The question in this section is which of 10 crystals of space group Amm2 has a formation energy of −1.712 eV/atom, to within 0.100 eV/atom. The formation energy was calculated one candidate at a time with PBE in CP2K 2026.2.

Earlier calculations give the mean nearest-neighbour distance for every candidate, as shown in the following table.

```
candidate      mean nearest-neighbour distance (Å)
Zr2HfTiPb4O12                                 2.08
Ca3Ti2SnO9                                    1.99
Ta2Mo2Si5Ge3                                  2.67
ZrWSi3Ge                                      2.73
MgZnGe4O10                                    1.89
CaZr3Pb2O9                                    2.11
V2Mo2Si5Ge3                                   2.60
Zr3Hf2TiC2N4                                  2.25
Nb2Mo2Si5Ge3                                  2.68
Ti2CoNi3Si6                                   2.36
```

In earlier results for crystals of space group Amm2, the mean nearest-neighbour distance and the formation energy mostly rise together, with a larger mean nearest-neighbour distance going with a higher formation energy, and this guided the choice.

The first candidate is ZrWSi3Ge, and its formation energy comes out as −0.235 eV/atom. As this is too high, a crystal with a smaller mean nearest-neighbour distance was needed, and Zr3Hf2TiC2N4, at 2.25 Å, gives −1.546 eV/atom. Based on a straight line through the last two results, the mean nearest-neighbour distance needed is about 2.19 Å. The closest remaining candidate is CaZr3Pb2O9 (2.11 Å), giving −2.714 eV/atom. The closest result obtained was −1.546 eV/atom, for Zr3Hf2TiC2N4. According to the trend in the results and the guiding rule, a mean nearest-neighbour distance between 2.11 Å and 2.25 Å would be needed, but no candidate left to try had a value in that range, and so the search was brought to an end at this point.